Runs with PBE+D3(BJ) in Quantum ESPRESSO 7.5 determine the strain along [010] under uniaxial stress at which MgCd2SnO4 (Amm2) has a minimum direct gap of 0.673 eV, within 0.007 eV. Runs are possible at -2, -1, 0, +1 and +2 % only.

The first run, at 0 %, gives 0.633 eV.

This is below the target. One run does not show which way to move, so a second run follows at +1 %. It gives 0.671 eV. The value falls within the tolerance of the target, which ends the search.